**A scan over the strain along [111] under uniaxial stress to reach a wanted transverse strain for Al2Au (antifluorite)**

We want to find the strain along [111] under uniaxial stress that brings the transverse strain of Al2Au (antifluorite) to -0.15 %, give or take 0.03 %, using PET-OMAD-S in UPET. Runs can be done at -1, -0.5, +0.5 and +1 %, but not at any setting in between or beyond.

At -1 %, the first result is 0.28 %. The current result is too high. Given that a crystal that is stretched in one direction usually shrinks across it, the setting -0.5 % is the sensible next step, and it yields 0.14 %. Drawing a straight line through the last two points puts the target near +0.54 %, so we run at +0.5 %, the closest setting available, and get -0.15 %. That is close enough to the target of -0.15 %, so the search ends after three runs.